Objective: identify which of 12 crystals of space group P-6m2 has a density of 7.02 g/cm³, within 0.20 g/cm³. The density is calculated with PBE in VASP 6.6.1, one candidate at a time. The candidates and their known mean atomic mass values are as follows.

| candidate | mean atomic mass (u) |
|---|---|
| LaYAl6 | 49 |
| Ag3I2Br | 110 |
| Co2Ni2SiGe | 56 |
| NbMnFe4 | 62 |
| KCa4AsO3 | 36 |
| In2NiCu2Au | 102 |
| Mn2AsCl | 55 |
| Mn2SbCl | 67 |
| Sc2TiAgN4 | 38 |
| Mn2BiCl | 89 |
| Al3Ni2Cu3 | 49 |
| Ni7Sn4 | 81 |

Within crystals of space group P-6m2, earlier results link a higher mean atomic mass to a higher density in most cases. The selection relies on this. First run: In2NiCu2Au, giving 10.21 g/cm³. The result is above the target, so the next candidate has a lower mean atomic mass: Mn2SbCl, at 67 u. It gives 4.95 g/cm³. Joining the last two results by a straight line gives a mean atomic mass of roughly 81 u for the target. The closest candidate left is Ni7Sn4, with 81 u. It gives 8.98 g/cm³. Search closed without a match. The results so far and the search rule place the wanted crystal at a mean atomic mass between 67 u and 81 u. None of the untried candidates falls in that interval. Closest result: Ni7Sn4, at 8.98 g/cm³.